The question taken up next concerns BaSrTi2O6 (P4/mmm): which strain along [100] under uniaxial stress gives it a mean nearest-neighbour distance of 2.1344 Å, to within 0.0020 Å? It is settled by calculations with r2SCAN in VASP. Calculations are available at -2.4, -1.2, 0, +1.2 and +2.4 % and at no other settings.

The search opens with a run at 0 %, which gives 2.1395 Å.

With the current result too high, the next step follows from the fact that stretching a crystal usually moves its atoms apart. That step is -1.2 %, and its value is 2.1312 Å. Between -1.2 % and 0 %, two adjacent settings, the target of 2.1344 Å is passed, but both results miss it by more than the tolerance. Of these, -1.2 % comes nearest, at 2.1312 Å. Linear interpolation places the target at about -0.7 %.